**Search for a target band gap among crystals of three elements**

Among 11 crystals of three elements, one with a band gap of 2.96 eV within 0.10 eV is sought. Each candidate is calculated separately using mBJ in VASP 6.6.1. The calculations used crystal structures relaxed with r2SCAN.

The mean atomic mass of each candidate is already known and is listed below.

```json
[
  {"candidate": "Cd2TeS (P3m1)", "mean atomic mass (u)": 96},
  {"candidate": "Al3As2P (Cmc2_1)", "mean atomic mass (u)": 44},
  {"candidate": "ScGa3O6 (Cm)", "mean atomic mass (u)": 35},
  {"candidate": "MgZn2Te3 (Imm2)", "mean atomic mass (u)": 90},
  {"candidate": "Al3InS6 (Cm)", "mean atomic mass (u)": 39},
  {"candidate": "ZnGeO3 (R-3)", "mean atomic mass (u)": 37},
  {"candidate": "MgCdTe2 (P3m1)", "mean atomic mass (u)": 98},
  {"candidate": "AlInO3 (R32)", "mean atomic mass (u)": 38},
  {"candidate": "ZrTiO4 (P2/c)", "mean atomic mass (u)": 34},
  {"candidate": "LaBiO4 (C2/c)", "mean atomic mass (u)": 69},
  {"candidate": "BaSnF6 (R-3)", "mean atomic mass (u)": 46}
]
```

The choice was guided by earlier results for crystals of three elements, in which a higher mean atomic mass mostly comes with a smaller band gap.

The first calculation is for Cd2TeS and gives 1.24 eV. Since the value is too low, the next candidate should have a lower mean atomic mass. LaBiO4 (69 u) is chosen and gives 2.24 eV. From the last two results, a linear estimate gives roughly 50 u for the mean atomic mass. The candidate left that comes nearest is BaSnF6 (46 u). It gives 7.78 eV. Based on the results and the rule used to guide the search, the crystal sought should have a mean atomic mass between 46 u and 69 u. None of the remaining candidates falls within these limits, so the search was stopped. The nearest value came from LaBiO4 (2.24 eV).